Calculations with r2SCAN in the unnamed plane-wave code determine the biaxial strain in the plane normal to [111] at which the energy above the undeformed crystal of Ta (bcc) comes to 16 meV/atom, within 1 meV/atom. Settings other than -2.5, -2.08, -1.67, -1.25, -0.83 and -0.42 % are not available.

First run: -1.25 %, with 6 meV/atom.

Because the energy rises as the crystal is deformed further, a value that is too low calls for a move to -1.67 %. That setting gives 10 meV/atom.

Right direction, too short a step. The next run, further on at -2.08 %, gives 15 meV/atom.

The result is within the tolerance, so the search stops here, after three runs.